Which of 12 films with (001) faces that contain oxygen has an electron affinity of 2.57 eV, within 0.20 eV? We calculate the electron affinity for one candidate at a time with PBE in Quantum ESPRESSO 7.5. Before these calculations, all structures were relaxed with PBEsol. Earlier calculations give the band gap of each candidate, as listed below.

```
candidate      crystal structure                    film  band gap (eV)
Sn3S2O4(001)                   –   8 Å, S at the surface            0.9
ZnO(001)               rock salt                  17.1 Å            0.9
TaAlO4(001)                 C2/m                  12.3 Å            3.9
GeO2(001)                 rutile                   7.2 Å            0.6
ZrHfO4(001)                    –   7 Å, O at the surface            3.7
TaNO(001)                 P2_1/c                   5.1 Å            2.0
Sn3Se2O4(001)                  –  8 Å, Se at the surface            0.7
SnSO(001)                  P2_13                  11.5 Å            1.1
SnO2(001)                      –   8 Å, O at the surface            0.8
MgO(001)               rock salt                  12.6 Å            3.7
TiGeO4(001)              P-42_1m                  17.6 Å            1.6
ZrO2(001)                 rutile                   4.8 Å            2.6
```

Earlier results for films with (001) faces that contain oxygen show that those with a larger band gap mostly have a smaller electron affinity, which helps guide the choice here.

The search opens with Sn3S2O4(001), and its electron affinity is 5.71 eV. With the result above the target, we try ZrHfO4(001), whose band gap of 3.7 eV is larger. Its result is 2.07 eV. The value falls short, so we move to ZrO2(001), with a smaller band gap of 2.6 eV, and obtain 2.10 eV. That is too low, so we turn to a crystal with a smaller band gap: TaNO(001), whose band gap is 2.0 eV. It gives 4.87 eV. The search ended without a match. Going by the results so far and the rule that guided the search, the wanted crystal should have a band gap between 2.0 eV and 2.6 eV, but none of the untried candidates falls in that range. The closest result was that of ZrO2(001), at 2.10 eV.